# A target formation energy among crystals that contain manganese

Among 10 crystals that contain manganese, we look for a formation energy of −0.281 eV/atom, within 0.070 eV/atom. Calculations with PW91 in VASP 6.6.1 handle one candidate at a time. Earlier calculations already give the mean nearest-neighbour distance of each candidate. The table below lists them.

| candidate | structure | mean nearest-neighbour distance (Å) |
|---|---|---|
| Mn6AuIr | P-6m2 | 2.4253 |
| MnHgSe2 | R3m | 2.5810 |
| MnWF6 | R-3 | 1.9982 |
| MnCdSe2 | R3m | 2.5774 |
| Mn6NiIr | P-6m2 | 2.4264 |
| MnZnSe2 | R3m | 2.5030 |
| Na2MnZnO4 | P-6m2 | 1.9646 |
| VMnCr4O8 | F-43m | 1.9886 |
| Mn6PtIr | P-6m2 | 2.4295 |
| MnCr2O4 | spinel | 2.0224 |

Earlier results for crystals that contain manganese show a pattern. Those with a larger mean nearest-neighbour distance mostly have a higher formation energy. That helps steer the search. First up is MnCr2O4, with a result of −1.847 eV/atom. The result falls short. We turn to a crystal with a larger mean nearest-neighbour distance: MnZnSe2, at 2.5030 Å. Its result is −0.512 eV/atom. The result is too low. The next pick is MnCdSe2, with a larger mean nearest-neighbour distance of 2.5774 Å. It returns −0.469 eV/atom. That is too low, so the next candidate should have a larger mean nearest-neighbour distance. The choice is MnHgSe2, whose mean nearest-neighbour distance is 2.5810 Å. It gives −0.256 eV/atom. That result is close enough to the target of −0.281 eV/atom. The search ends with this crystal.